## Screening crystals of three elements for a target elastic constant C13

Which of the 10 crystals of three elements reaches an elastic constant C13 of 45.4 GPa, within 3.0 GPa? We answer this by calculating candidates one at a time with PET-OMAD-S+D3(BJ) in UPET. The table below lists the mean nearest-neighbour distance of each candidate, taken from earlier calculations.

| candidate | structure | mean nearest-neighbour distance (Å) |
|---|---|---|
| Ca2BrCl3 | P-6m2 | 2.6381 |
| MgZnSe2 | P3m1 | 2.4481 |
| GaInSb2 | P-4m2 | 2.6708 |
| BiSbSe3 | R3m | 2.8324 |
| Y3Sc2N5 | R-3m | 2.3161 |
| AlInO3 | R3m | 1.9298 |
| SnPbSb2 | R3m | 2.8358 |
| Ga7Sb2As5 | R3m | 2.4563 |
| SiGe5N8 | R-3m | 1.8936 |
| Al5As2P3 | R3m | 2.3652 |

Within crystals of three elements, earlier results link a larger mean nearest-neighbour distance to a lower elastic constant C13 in most cases. This relation shapes the choice of candidates.

We started with Ca2BrCl3, which gives 1.4 GPa.

That is too low, so the next candidate should have a smaller mean nearest-neighbour distance. We chose Y3Sc2N5, whose mean nearest-neighbour distance is 2.3161 Å, and it gives 96.9 GPa.

A straight line through the last two results puts the target at a mean nearest-neighbour distance of about 2.4897 Å. Of the remaining candidates, Ga7Sb2As5 (2.4563 Å) comes nearest, and it gives 34.0 GPa.

From a linear estimate through the last two points, the target corresponds to a mean nearest-neighbour distance near 2.4309 Å. The closest candidate left is MgZnSe2, at 2.4481 Å, which yields 38.5 GPa.

The result is below the target, which points to a crystal with a smaller mean nearest-neighbour distance. Next is Al5As2P3 (2.3652 Å), giving 45.4 GPa.

With this value inside the tolerance, the search is complete and this crystal is the answer.